Our goal is a crystal with a band gap of 2.39 eV, within 0.09 eV, chosen from 15 crystals that contain copper. The calculations use MGGAC in VASP, and we run them for one candidate at a time. The crystal structures used here were relaxed beforehand with a different method, r2SCAN. Before we start, it helps to look at the known mean atomic mass of each candidate, listed below.

\begin{tabular}{lr}
\hline
candidate & mean atomic mass (u) \\
\hline
AlCu3 (P6\_3/mmc) & 54 \\
AlCuS2 (I-42d) & 39 \\
Cu2HgGeS4 (Ama2) & 66 \\
AlCuS2 (Pmn2\_1) & 39 \\
CuAg3 (I4/mmm) & 97 \\
YCuS2 (P-4m2) & 54 \\
AlCu12Sn3 (P-6m2) & 72 \\
Al3Cu12Sn (P-6m2) & 60 \\
CuPt3 (I4/mmm) & 162 \\
Al3Cu2 (P-3m1) & 42 \\
Y2InCu3O6 (C2/m) & 48 \\
CuInS2 (P-4m2) & 61 \\
AlCuO2 (R-3m) & 31 \\
CuCSN (P6\_3mc) & 30 \\
AlCuS2 (P1) & 39 \\
\hline
\end{tabular}

When we choose among the candidates, a pattern from earlier results helps. In crystals that contain copper, those with a higher mean atomic mass mostly have a smaller band gap.

First we take AlCuS2 (Pmn2_1), for which the band gap is 0.69 eV. Since the value is too low, a crystal with a lower mean atomic mass is chosen next. This is CuCSN, with 30 u, and it gives 2.35 eV. This lies close enough to 2.39 eV, so the search ends with this crystal after two runs.